The aim is to find the biaxial strain in the (010) plane at which the volume per atom of KPH2SO3 (Cm) reaches 14.224 Å³, within 0.010 Å³. This is determined from PET-MAD-S 1.6 calculations in UPET. Only the following settings can be computed: -0.5, 0, +0.5 and +1 %.

Starting at 0 %, the result is 14.329 Å³.

The value so far is too high. Since stretching a crystal usually gives it more volume, the next setting is −0.5 %, which gives 14.220 Å³. This is within the tolerance, and the search ends here.